**Identifying lanthanum-doped crystals with a target substitution energy**

This study searches 12 lanthanum-doped crystals for a substitution energy of 4.73 eV within 0.20 eV. Each candidate is evaluated in turn with PET-OMAD-S as implemented in UPET 0.3.1. The change in volume per atom of each candidate, known from earlier calculations, is listed below.

| candidate | crystal structure | defect | change in volume (%) |
|---|---|---|---|
| ZrO2 | P4_2/nmc | La-doped, cell of 24 atoms | 4.888 |
| ZrHf2TiO8 | I-42m | La-doped, cell of 48 atoms | 3.275 |
| BaPtSi3 | I4mm | La-doped, cell of 25 atoms | -1.570 |
| SrAg2Si2 | I4/mmm | La-doped, cell of 25 atoms | -0.627 |
| Ba2CuHgO4 | P4/mmm | La-doped, cell of 32 atoms | -0.182 |
| BaSrSi4 | P2/m | La-doped, cell of 24 atoms | -2.917 |
| YB2C2 | P4/mbm | La-doped, cell of 40 atoms | 1.984 |
| Y4As2S3 | P-6m2 | La-doped, cell of 27 atoms | 1.198 |
| Y5Si3 | P6_3/mcm | La-doped, cell of 32 atoms | 0.923 |
| Ba3N | P6_3/mcm | La-doped, cell of 24 atoms | -2.191 |
| BaMoO3 | cubic perovskite | La-doped, cell of 40 atoms | -0.376 |
| SrLi2 | cubic Laves | La-doped, cell of 48 atoms | -1.039 |

For lanthanum-doped crystals, earlier data suggest that the substitution energy is mostly higher where the change in volume per atom is larger, which is used to direct the search. The first candidate, La-doped SrLi2, gives a substitution energy of 0.77 eV. As this falls short of the target, a crystal with a larger change in volume per atom is chosen next: La-doped ZrHf2TiO8, with 3.275 %, which gives 4.77 eV. The result agrees with 4.73 eV within the tolerance, so this crystal is the one sought.